### Finding the biaxial strain in the (0001) plane that gives K5AgS3 (P-62m) the mean nearest-neighbour distance we want

We want the biaxial strain in the (0001) plane at which the mean nearest-neighbour distance of K5AgS3 (P-62m) reaches 2.89 Å, within 0.01 Å, and we find it with MACE-MPA-0 calculations in MACE 0.3.16. We can only run calculations at -3, -1.5, 0, +1.5 and +3 %, so those are the settings we have to work with.

The first run, at +1.5 %, gives 2.91 Å.

Right now we are too high. Here the physics helps: stretching a crystal usually moves its atoms apart. That points us to -1.5 %, which gives 2.87 Å.

We take a linear estimate through the last two runs: about 0.0 %. The nearest available setting, 0 %, gives 2.89 Å.

This one lands close enough to 2.89 Å, inside the tolerance, and the search ends.